The question here is which share of S replaced by Se gives BaAg2GeS4 (I-42m) a mean nearest-neighbour distance of 2.443 Å, within 0.004 Å. It is answered by a series of r2SCAN calculations in VASP 6.6.1. Calculations are available only at the settings 0, 25, 50, 75 and 100 %.

The search begins at 100 %, where the result is 2.577 Å. First run: extreme setting, value too high. Only the settings on one side remain, so 75 % comes next. Result: 2.508 Å. The last two results, joined by a straight line, point to about 51 %. Since the nearest available setting is 50 %, the next run is made there. It gives 2.500 Å. A further step in the same direction is needed, as the target was not yet reached. At 25 %, the result is 2.455 Å. Since the previous step was in the right direction but too short, the search goes further, to 0 %, where the result is 2.444 Å. Since this value is within the tolerance of the target value, no further runs are needed.